**Screening crystals that contain germanium for a target transverse speed of sound**

Among 9 crystals that contain germanium, we look for a transverse speed of sound of 1.637 km/s, allowing 0.040 km/s. Candidates are calculated one after another with PET-OMat-S in UPET. Each candidate's mean atomic mass is already available, as shown below.

```
candidate	structure	mean atomic mass (u)
PtIrGe	half-Heusler	153.31
Hf5GeN8	R-3m	76.94
GeSn2C	P6_3mc	80.52
Si2Ge3Sn3	P3m1	78.77
NiIrRuGe	P4mm	106.15
Co2Ni6Si3Ge	P3m1	52.24
CoGe2	fluorite	68.06
Co3SiGe	P-6m2	55.50
Hf2GeSn	R3m	137.08
```

Earlier results for crystals that contain germanium show that those with a higher mean atomic mass mostly have a lower transverse speed of sound, which guides our choice among them.

Starting with Si2Ge3Sn3, we obtain a transverse speed of sound of 2.400 km/s. The result is above the target. Next is Hf2GeSn, with a higher mean atomic mass of 137.08 u, giving 1.369 km/s. The value is too low, and NiIrRuGe, having a lower mean atomic mass of 106.15 u, is therefore examined. It gives 2.186 km/s. The search closes here with no crystal found. Based on the results and the search rule, the wanted crystal should have a mean atomic mass between 106.15 u and 137.08 u. No remaining candidate lies there, and the nearest value came from Hf2GeSn, with 1.369 km/s.